We sought which of 13 crystals that contain lithium has a formation energy of -0.411 eV/atom, within 0.060 eV/atom, calculating the formation energy one candidate at a time with PBEsol in CP2K 2026.2. For each candidate, the table below gives the mean nearest-neighbour distance obtained in earlier calculations.

| candidate | structure | mean nearest-neighbour distance (Å) |
|---|---|---|
| LiGa2Pt | Heusler | 2.6438 |
| LiClO4 | P4_2/nmc | 1.5874 |
| BaLi2I4 | P-42m | 2.8595 |
| LiNiSn2 | P-3m1 | 2.6387 |
| LiCdPdSn | F-43m | 2.8454 |
| Li2CO3 | P6_3/mmc | 1.6179 |
| Li2Ta2P3Cl3 | Amm2 | 2.5060 |
| LiAl2Pt | Heusler | 2.6238 |
| NaLiTa2S6 | Cmmm | 2.4898 |
| LiIn | Fd-3m | 2.9508 |
| LiPb | Fd-3m | 3.2242 |
| KLiNb2O6 | R32 | 2.0760 |
| LiGaS2 | Pna2_1 | 2.3118 |

Earlier results for crystals that contain lithium show that those with a larger mean nearest-neighbour distance mostly have a higher formation energy. This guides the choice among the candidates. The search starts with KLiNb2O6, which yields a formation energy of -2.534 eV/atom. The value lies below the target, and the next candidate, LiPb, has a larger mean nearest-neighbour distance of 3.2242 Å. It yields -0.150 eV/atom. A linear estimate from the last two results places the target near a mean nearest-neighbour distance of 3.0985 Å. The closest remaining candidate is LiIn, with 2.9508 Å. It gives -0.307 eV/atom. On a linear estimate, the target should be met at a mean nearest-neighbour distance near 2.7697 Å. LiCdPdSn, with a mean nearest-neighbour distance of 2.8454 Å, is the nearest of the remaining crystals and gives -0.391 eV/atom. With this result, the search has found the crystal it was looking for, after four runs.